The lattice parameter a of SrSnS3 (R3m) as a function of pressure

The aim here is to find the pressure at which the lattice parameter a of SrSnS3 (R3m) reaches 4.05 Å, within 0.01 Å. The calculations use PBE in CP2K. Calculations were possible only at 0, 1, 2 and 3 GPa.

At 0 GPa, the first calculation gives 4.13 Å. The value so far is too high. Since pressure usually shortens the lattice parameters, the next setting should lie on the side that corrects this, so we try 2 GPa, which gives 4.08 Å. Going by a straight line through the last two runs, the target lies at about 3.2 GPa. So the next run is at 3 GPa, the nearest possible setting, which gives 4.06 Å. Since the result now agrees with the target within the tolerance, no further runs are needed.